**Finding the pressure that gives Na4IrRuO6 (C2) the wanted band gap**

For Na4IrRuO6 (C2), we search for the pressure that gives a band gap of 1.604 eV within 0.008 eV, calculating each setting with PBE0@PBE in GPAW 26.7.0. We did not relax the structures again, since they had already been relaxed with PBEsol. Keep in mind that calculations are available only at 0, 2, 4 and 6 GPa, so the answer has to be one of these settings.

Starting at 0 GPa, we find 1.583 eV. A value that is too low at an extreme setting leaves only one direction open. Accordingly, 2 GPa was examined next, and it gave 1.623 eV. There is no setting that works. The target of 1.604 eV falls between the results of the neighbouring settings 0 GPa and 2 GPa, and neither result is close enough. We take 2 GPa, the closer of the two, which gives 1.623 eV. Connecting the two results with a straight line, the target is reached at about 1.1 GPa.